## Searching among crystals that contain hafnium for a given Fermi velocity

The task was to find which of 8 crystals that contain hafnium had a Fermi velocity of 3.78 ×10⁵ m/s, within 0.20 ×10⁵ m/s. The Fermi velocity was calculated with MS2 in GPAW for one candidate at a time. The crystal structures used here had been relaxed beforehand with PBEsol. The known mean atomic mass of the candidates is listed in the next table.

| candidate | structure | mean atomic mass (u) |
|---|---|---|
| HfCrN2 | P4/mmm | 64.62 |
| HfAl | WC type | 102.74 |
| HfInRh2 | Heusler | 124.78 |
| Hf2GeSn | R3m | 137.08 |
| HfInAg2 | Heusler | 127.26 |
| ZrHf | WC type | 134.86 |
| HfN | rock salt | 96.25 |
| HfInCu2 | Heusler | 105.10 |

Among crystals that contain hafnium, a higher mean atomic mass had mostly come with a lower Fermi velocity in earlier results, so this trend was followed when picking candidates.

For the first candidate, HfN, the Fermi velocity was 11.19 ×10⁵ m/s. Because the result was too high, the search turned to a higher mean atomic mass. ZrHf, with a mean atomic mass of 134.86 u, gave 3.64 ×10⁵ m/s. The result was within the tolerance, so this crystal was the one looked for.